For Sc2InN3 (I4/mmm), the elastic constant C11 depends on the strain along [001] under uniaxial stress. We look for the setting that gives 392 GPa, within 2 GPa, using PBEsol in Quantum ESPRESSO. Not every setting can be computed. The runs are limited to -2.4, -1.2, 0, +1.2 and +2.4 %.

We start at 0 %. The result is 401 GPa. That is too high. One run does not show which way to go, so a second run follows at +2.4 %. It gives 416 GPa. Drawing a straight line through the last two results, we expect the target near -1.4 %. We run at -1.2 %, the closest setting available, and obtain 392 GPa. That is close enough to 392 GPa, and we can stop here.

The runs described so far are gathered below. Each row is one run, listed in the order in which it was made.

```
strain (%)  C11 (GPa)
0                 401
2.4               416
-1.2              392
```